# Finding the biaxial strain in its plane that gives Hf2Pt2Se3S5 (single layer) a target film height

At which biaxial strain in its plane does the film height of Hf2Pt2Se3S5 (single layer) come to 3.139 Å, within 0.005 Å? To answer this, PBEsol calculations are run in VASP at several settings. Calculations are possible at 0, +0.75, +1.5 and +3 %. Settings in between these values are not covered.

The starting point is +0.75 %, and the result there is 3.128 Å. The value is too low. Since one run alone does not tell which direction raises it, a second run follows at +3 %, giving 3.043 Å. That step was in the wrong direction, so the next run is placed on the opposite side, at 0 %. It gives 3.153 Å. The target of 3.139 Å lies between the results for 0 % and +0.75 %, which are neighbouring settings, but neither result is within the tolerance. The closest is +0.75 %, with 3.128 Å. A straight line between the two results reaches the target at about +0.42 %.

For reference, the following table gives each run in sequence, as it was performed.

| strain (%) | height (Å) |
|---|---|
| 0.75 | 3.128 |
| 3 | 3.043 |
| 0 | 3.153 |